We look for the pressure that brings the band gap of AlGa2BAs4 (Pm) to 0.980 eV, with a tolerance of 0.005 eV. The calculations use GLLB-SC as implemented in GPAW. We used crystal structures relaxed earlier with PBE. Runs can be carried out at 0, 1.5, 3 and 6 GPa but not in between or beyond these settings.

At 1.5 GPa, the starting point, the result is 0.919 eV. Since the result is too low and the direction is not yet known, a second run at 3 GPa is needed. It yields 0.944 eV. A straight line through the last two runs reaches the target at about 5.2 GPa. The nearest available setting is 6 GPa, which gives 0.982 eV. The result falls within the tolerance, which completes the search in three runs.